The ionisation energy is calculated with r2SCAN in VASP for one candidate at a time, until one of 11 films that contain magnesium gives 8.40 eV within 0.20 eV.

For each candidate, the band gap from previous calculations is shown in the table below.

<table>
<tr><th>candidate</th><th>crystal structure</th><th>film</th><th>band gap (eV)</th></tr>
<tr><td>MgNb2S4(100)</td><td>Pnnm</td><td>5.7 Å</td><td>0.5</td></tr>
<tr><td>Mg2Cd3Te5(11-20)</td><td>R3m</td><td>6.9 Å</td><td>2.3</td></tr>
<tr><td>MgHg2Te2S(11-20)</td><td>P3m1</td><td>6.7 Å</td><td>1.4</td></tr>
<tr><td>MgAl2C2(10-11)</td><td>P-3m1</td><td>7.9 Å</td><td>1.7</td></tr>
<tr><td>MgGeP2(110)</td><td>I-42d</td><td>4.1 Å</td><td>1.6</td></tr>
<tr><td>Mg2PCl(11-20)</td><td>P-6m2</td><td>11.2 Å</td><td>2.0</td></tr>
<tr><td>NaMgF3(001)</td><td>Pnma</td><td>10.7 Å</td><td>6.9</td></tr>
<tr><td>Mg5ZnO6(100)</td><td>C2/m</td><td>6.3 Å</td><td>3.6</td></tr>
<tr><td>Mg4ZnO5(100)</td><td>C2/m</td><td>17.2 Å</td><td>0.6</td></tr>
<tr><td>Mg4Zn3O7(001)</td><td>C2/m</td><td>13.4 Å</td><td>2.2</td></tr>
<tr><td>MgTaNbO6(100)</td><td>P-42_1m</td><td>4.7 Å</td><td>3.5</td></tr>
</table>

Among films that contain magnesium, a larger band gap has mostly been found together with a higher ionisation energy in earlier calculations, and the search is guided accordingly. Mg5ZnO6(100) is calculated first, giving 5.22 eV. This is too low, so a crystal with a larger band gap is taken next: NaMgF3(001), with 6.9 eV. It gives 8.42 eV. With two runs made in total, this crystal is identified as the one sought.